This entry records a search among 14 crystals that contain tungsten for a minimum direct gap of 1.416 eV, within 0.040 eV. I run PBE+D3(BJ) in the unnamed code for one candidate at a time. From earlier calculations I already have the volume per atom for every candidate, listed below.

| candidate | structure | volume per atom (Å³) |
|---|---|---|
| Cu2WS4 | P-42m | 20.9 |
| W3Se2S4 | Cm | 18.2 |
| W2MoSe2S4 | Cm | 18.3 |
| WSeS | Pm | 18.6 |
| W2Te3Se | P3m1 | 23.1 |
| W2SeS3 | P-3m1 | 18.0 |
| HfW2Se2S4 | Cm | 19.4 |
| W2Mo2SeS7 | Cm | 17.7 |
| WMo3Se6S2 | Cm | 19.2 |
| W2Te3Se | P-3m1 | 23.1 |
| WMoSe4 | Pmma | 19.8 |
| WMoSe3S | P3m1 | 19.1 |
| W2Se3S | Cm | 19.3 |
| W2SeS3 | Pmm2 | 18.1 |

The choice is guided by earlier results for crystals that contain tungsten, where a larger volume per atom has mostly come with a smaller minimum direct gap.

For W3Se2S4, the first candidate, I get 1.651 eV.

Too high, so I move to a larger volume per atom and pick WMoSe4 (19.8 Å³). The result is 1.061 eV.

Going by a straight line through the last two results, the target lies near a volume per atom of 18.8 Å³. The closest remaining candidate is WSeS, at 18.6 Å³, which gives 1.158 eV.

The value falls short, so the next candidate is W2MoSe2S4, with the smaller volume per atom of 18.3 Å³. I get 1.524 eV.

The search did not reach 1.416 eV. Based on what I have computed and on the rule behind the search, the volume per atom should be somewhere between 18.3 Å³ and 18.6 Å³. None of the untested candidates lies in that range. My closest result is 1.524 eV, which I obtained for W2MoSe2S4.